Calculations with PBE in VASP were used to locate the share of Ti replaced by Hf at which the band gap of TiO2 (P4_2/mnm) came to 2.37 eV, within 0.07 eV. Only the settings 0, 25, 50, 75 and 100 % were available for the calculations.

We started at 0 % and obtained 1.82 eV.

An extreme setting was used first, and its result was too low. This left settings on one side only. Of these, 50 % was calculated next, with a result of 2.33 eV.

The result was accordingly accepted as matching the target of 2.37 eV, and the search was stopped.